BaTiO3 (R3m): volume per atom controlled by biaxial strain in the (0001) plane

Target: a volume per atom of 13.136 Å³ ± 0.020 Å³ for BaTiO3 (R3m). Setting varied: biaxial strain in the (0001) plane. Method: PBEsol, run in Quantum ESPRESSO 7.5. The accessible settings are limited to 0, +0.5, +1 and +1.5 %.

A first run at 0 % yields 12.796 Å³. The result so far is too low. As stretching a crystal usually gives it more volume, the search moves to +0.5 %, which yields 12.903 Å³. The last two runs give a linear estimate of about +1.59 %. At +1.5 %, the nearest available setting, the result is 13.124 Å³. That is within the tolerance. The search stops here, after three runs.